Which of the 9 crystals of space group I4/mmm reaches a longitudinal speed of sound of 7.3 km/s, within 0.2 km/s? To answer this, PBEsol calculations in the unnamed code are run for one candidate at a time.

Each candidate's mean atomic mass, known beforehand, appears in the table below.

| candidate | mean atomic mass (u) |
|---|---|
| Ti2NbN3 | 38.4 |
| Hf4CN3 | 96.0 |
| Hf4CN2 | 107.7 |
| K2Na3Br5 | 54.7 |
| Ti4CN3 | 30.7 |
| LaScP | 71.6 |
| CsCr2P2 | 59.8 |
| NbAl5Ni2 | 43.2 |
| Zr4CN3 | 52.4 |

The choice draws on earlier results for crystals of space group I4/mmm: those with a higher mean atomic mass mostly show a lower longitudinal speed of sound.

The first candidate is Hf4CN3, with a longitudinal speed of sound of 6.2 km/s. The value lies below the target, so the search turns to a lower mean atomic mass and takes LaScP, at 71.6 u. This gives 4.7 km/s. Moving away from the target, the result for LaScP goes against the rule of thumb, and the mean atomic mass is evidently not all that counts. The search goes on. With the result too low, NbAl5Ni2 is chosen for its lower mean atomic mass of 43.2 u. It yields 7.2 km/s. Thus the crystal being looked for is found after three runs.